At which pressure does the mean nearest-neighbour distance of Mn3SnN (R-3m) come to 2.055 Å, within 0.005 Å? PBE calculations in VASP were used to find out. Runs were restricted to 0, 4, 8, 12 and 16 GPa.

The starting point was 0 GPa. The result was 2.151 Å.

Because pressure usually brings the atoms closer together, and because the value so far was too high, the search continued with 4 GPa. This run gave 2.124 Å.

A straight line through the last two runs reached the target at about 14.2 GPa. The nearest available setting was 16 GPa, which gave 2.055 Å.

This satisfied the target value, 2.055 Å, within the tolerance. The search was stopped after three runs.